The effective hole mass of 8 crystals that contain scandium is calculated one by one with PBE+D3(BJ) in the unnamed plane-wave code until one comes within 0.020 mₑ of 0.132 mₑ. Values of the band gap for all candidates come from earlier calculations and are shown here.

| candidate | band gap (eV) |
|---|---|
| ScBiTe2Se (R3m) | 0.321 |
| ScSbTe2S (R3m) | 0.709 |
| Sc2H3Br3 (R32) | 1.867 |
| ScNbS4 (I-4) | 1.633 |
| Sc3BiTe5Se (Cm) | 0.461 |
| Sc2I3Br3 (R3) | 2.051 |
| ScBiSb2Te6 (Pm) | 0.457 |
| Sc2TeSeS (R3m) | 0.916 |

In earlier results for crystals that contain scandium, a larger effective hole mass is mostly found together with a larger band gap. This helps in picking the next candidate.

Sc3BiTe5Se is calculated first. Its effective hole mass is 0.270 mₑ. With the value too high, a candidate with a smaller band gap follows. ScBiTe2Se, whose band gap is 0.321 eV, gives 0.151 mₑ. With this, the search has found the crystal it was looking for after two runs.